Among 13 crystals of space group R-3m, the aim was a density of 6.484 g/cm³ to within 0.300 g/cm³. Each candidate was calculated in turn with PBE in VASP 6.6.1. Each candidate's mean atomic mass, known beforehand, is listed here.

\begin{tabular}{lr}
\hline
candidate & mean atomic mass (u) \\
\hline
Cu3O2 & 45 \\
Sn2Pb3Se5 & 125 \\
YF & 54 \\
SbBr2 & 94 \\
Ag2IBr & 106 \\
Cu2Mo & 74 \\
NaB3 & 14 \\
Be2S5 & 25 \\
ZrWN2 & 76 \\
LaTaTl3 & 187 \\
WTe4 & 139 \\
PrRh3H & 90 \\
Ca2PTe & 60 \\
\hline
\end{tabular}

Among crystals of space group R-3m, earlier results had shown that the density was mostly higher where the mean atomic mass was higher. We used this to pick candidates.

We started with YF, which gave 4.523 g/cm³. Too low: the next choice was SbBr2, whose mean atomic mass was higher at 94 u. The result was 4.177 g/cm³. The step to SbBr2 led away from the target, against expectation, so the mean atomic mass did not tell the whole story. The search continued. Since the result was too low, we chose WTe4, with a higher mean atomic mass of 139 u. It gave 6.480 g/cm³. This was the crystal being looked for, and the search ended there.